The question here is which of 17 crystals of space group I-42m has a formation energy of −0.5211 eV/atom, within 0.1000 eV/atom. The formation energy is calculated with PBEsol in VASP, one candidate at a time.

Earlier calculations give the volume per atom for every candidate, as follows:

| candidate | volume per atom (Å³) |
|---|---|
| CoCu2SnS4 | 18.65 |
| Li3PO4 | 9.62 |
| Li2HgPbTe4 | 32.61 |
| Zn2GaCuS4 | 18.76 |
| ZrHf2TiO8 | 10.75 |
| TiCdCu2Te4 | 28.09 |
| ZrHf3O8 | 10.87 |
| CdCu2SnSe4 | 24.08 |
| KLaSn2O6 | 13.24 |
| Pd4Se3O | 18.40 |
| MgAg2SiSe4 | 24.59 |
| NiAg2GeTe4 | 22.90 |
| Mg2AlCuTe4 | 30.01 |
| AlCo4Si3Ge4 | 13.67 |
| Li2CdSiS4 | 20.14 |
| CaAg2SiO4 | 13.21 |
| In4GeSb2Te | 33.48 |

Among crystals of space group I-42m, a larger volume per atom has mostly gone with a higher formation energy in earlier results. That helped decide which candidate to try.

1. Starting with TiCdCu2Te4, the result was −0.2403 eV/atom.
2. The result lies above the target. The next candidate was MgAg2SiSe4, with a smaller volume per atom of 24.59 Å³, and it gave −0.4706 eV/atom.

That matches the target of −0.5211 eV/atom within the tolerance, so this is the crystal I was looking for. It took two runs to find it.